### Selection of a crystal from crystals that contain nitrogen by its band gap

Among 15 crystals that contain nitrogen, we look for a band gap of 1.82 eV, within 0.10 eV, by computing one candidate at a time with revPBE+D3(BJ) in GPAW. A preceding relaxation with PBE provides the crystal structures used here.

The following table gives the known mean atomic mass of each candidate.

| candidate | structure | mean atomic mass (u) |
|---|---|---|
| GeSnN2 | R-3m | 54.8 |
| Al2GaInN4 | P-42m | 36.8 |
| ZnGeN2 | R-3m | 41.5 |
| Be3BiN | Pmmm | 50.0 |
| Ga2In4As4PN | C222 | 78.6 |
| Al4GaBN6 | Cm | 22.7 |
| Ga2AsN | R3m | 57.1 |
| MgGeN2 | R-3m | 31.2 |
| GaN | wurtzite | 41.9 |
| GaInN2 | P3m1 | 53.1 |
| Ga3AlN4 | Cm | 36.5 |
| Ga3AlN4 | P3m1 | 36.5 |
| GaInN2 | Cm | 53.1 |
| GaIn2As2N | I-4m2 | 77.2 |
| GaAlN2 | Cm | 31.2 |

The choice of candidates follows a trend seen in earlier results for crystals that contain nitrogen. In these, a higher mean atomic mass usually comes with a smaller band gap. The first candidate is Be3BiN, whose band gap comes out at 0.00 eV. The value falls short of the target. We therefore choose Al4GaBN6, whose mean atomic mass is lower at 22.7 u, and obtain 3.50 eV. To bring the value down, we move to GaN, which has a higher mean atomic mass (41.9 u). Its result is 1.84 eV. The crystal thus meets the target of 1.82 eV, and no further candidate is needed.